The aim is a volume per atom of 26.22 Å³ (tolerance 0.06 Å³) for La2IrSn4 (Amm2), to be reached by adjusting the biaxial strain in the (010) plane. All runs are carried out with VASP at the PBEsol level. The available settings are restricted to 0, +1, +2 and +3 %.

The initial run is carried out at 0 % and gives 26.10 Å³. The current value being too low, the next setting is taken on the side indicated by the fact that stretching a crystal usually gives it more volume. At +2 %, 26.70 Å³ is found.

Since the target falls between the values obtained at 0 % and +2 %, a run is made at +1 %, between them, giving 26.40 Å³. The search ends without a suitable setting. The neighbouring settings 0 % and +1 % give results on either side of the target, 26.22 Å³, and both lie outside the tolerance. The nearest result, 26.10 Å³, belongs to 0 %. Linear interpolation places the target at about +0.4 %.

In the table below, each run is given in the order in which it was performed.

| strain (%) | volume per atom (Å³) |
|---|---|
| 0 | 26.10 |
| 2 | 26.70 |
| 1 | 26.40 |